Our task is to find, among 13 crystals of space group F-43m that contain oxygen, a crystal whose formation energy is −2.4774 eV/atom, within 0.0500 eV/atom. Each candidate is calculated in turn with SCAN, using VASP.

Earlier calculations give the following values of mean nearest-neighbour distance for the candidates.

| candidate | mean nearest-neighbour distance (Å) |
|---|---|
| BaSrHfTiO6 | 2.157 |
| BaSrHfNbO6 | 2.204 |
| SnSiO4 | 1.655 |
| LaTiAlSnO6 | 2.064 |
| BaLaTiAlO6 | 2.092 |
| ZrSiO4 | 1.672 |
| BaSrTiNbO6 | 2.167 |
| Mg4HfSiO8 | 1.860 |
| Mg4TiSiO8 | 1.828 |
| BeWO4 | 1.637 |
| HfSiO4 | 1.665 |
| BaSrZrHfO6 | 2.238 |
| TiSiO4 | 1.646 |

For crystals of space group F-43m that contain oxygen, earlier results suggest that mean nearest-neighbour distance and formation energy mostly move in opposite directions. A candidate with a larger mean nearest-neighbour distance is therefore likely to have a lower formation energy, and we choose accordingly. The first candidate is BaSrTiNbO6, and its formation energy comes out as −3.3057 eV/atom. We fall short of the target, so the next candidate is ZrSiO4, with a smaller mean nearest-neighbour distance of 1.672 Å. Its result is −3.2748 eV/atom. The value lies below the target. Moving to a smaller mean nearest-neighbour distance, we calculate BeWO4, whose mean nearest-neighbour distance is 1.637 Å, and get −2.5023 eV/atom. This crystal meets the requirement, which completes the search.